We search among 16 crystals that contain indium for a crystal with a volume per atom of 27.78 Å³, within 0.70 Å³. We calculate the volume per atom for one candidate at a time with PBE in VASP. We list the known mean atomic mass of the candidates below.

```
candidate            mean atomic mass (u)
YScInN3 (C2/m)                      48.45
Er12In3Fe2 (I4/mmm)                144.90
ZnIn4HgO8 (F-43m)                   60.95
Y2ScInN4 (I4/mmm)                   49.20
AlInTl4Sb6 (Cm)                    140.82
Al2In3BP6 (Cm)                      49.59
ScInO3 (I4/mcm)                     41.55
ScTaInC (P-6m2)                     88.18
AlInTeS (C2)                        75.37
Al3Ga2InP6 (P31m)                   43.42
Ga4In2Sb3As2P (Pm)                  87.89
YAl2InO6 (Imm2)                     35.37
In4As3P (P3m1)                      89.38
Sc6Ga2InN9 (P-31m)                  36.11
InBAsP (P-4m2)                      57.88
InCuAu2Bi (P3m1)                   156.26
```

The choice follows a trend from earlier results: among crystals that contain indium, a higher mean atomic mass mostly comes with a larger volume per atom. The first candidate is ScInO3, whose volume per atom comes out at 13.08 Å³. This is too low, so we turn to a crystal with a higher mean atomic mass: AlInTl4Sb6, with a mean atomic mass of 140.82 u, gives 36.99 Å³. From a straight line through the two most recent results, the target corresponds to a mean atomic mass of about 102.58 u. The closest remaining crystal is In4As3P (89.38 u), with a result of 28.84 Å³. A linear estimate from the last two results places the target near a mean atomic mass of 82.69 u. The nearest remaining candidate, Ga4In2Sb3As2P with 87.89 u, yields 28.23 Å³. With this result inside the tolerance, the search identifies this crystal and concludes after four runs.